# Finding the share of Ag replaced by K that gives AgBr (rock salt) a target bulk modulus

At which share of Ag replaced by K does the bulk modulus of AgBr (rock salt) reach 37.2 GPa, within 2.0 GPa? I answer this with PBEsol calculations in VASP. The available settings are 0, 25, 50, 75 and 100 %, and I have no runs between them.

At 50 %, the first result is 28.1 GPa. The result lies below the target, but the direction is not yet clear from one run, so I try 25 %. That gives 38.6 GPa. That is close enough to the target of 37.2 GPa, and the search ends here.